Which of these 11 crystals of four elements reaches a formation energy of -0.321 eV/atom within 0.040 eV/atom? Running them in turn with HSE06 in the unnamed code.

Table of candidates with their known mean atomic mass:

```
candidate   structure  mean atomic mass (u)
ZrNb2VN4         P3m1                 48.00
ZnGa2SiAs4      I-42m                 66.57
TiNb2CN2       I4/mmm                 45.62
Ga2CuPS2        I-4m2                 49.68
CuGeAsTe          R3m                 84.67
MgSnAsP           R3m                 62.23
ZrVW2N2          Amm2                 89.64
InCu2BSe4         I-4                 71.08
GaAgHg2Te4      I-42m                136.15
Ba3SrNb2O9      P-3m1                 55.29
TiMoCN           P4mm                 42.46
```

For crystals of four elements, a higher mean atomic mass mostly goes with a higher formation energy. That is from earlier results. We use it to pick the next candidate.

1. First calculation, TiMoCN: -0.710 eV/atom.
2. This is below the target, so a crystal with a higher mean atomic mass is next: Ba3SrNb2O9, with 55.29 u. It gives -2.991 eV/atom.
3. Result for Ba3SrNb2O9 went the wrong way. Mean atomic mass alone does not decide it. Continuing. Under target, so higher mean atomic mass next. Candidate ZrVW2N2, mean atomic mass 89.64 u. Result: -0.518 eV/atom.
4. Under target, so higher mean atomic mass next. Candidate GaAgHg2Te4, mean atomic mass 136.15 u. Result: -0.341 eV/atom.

This is the one. We stop here.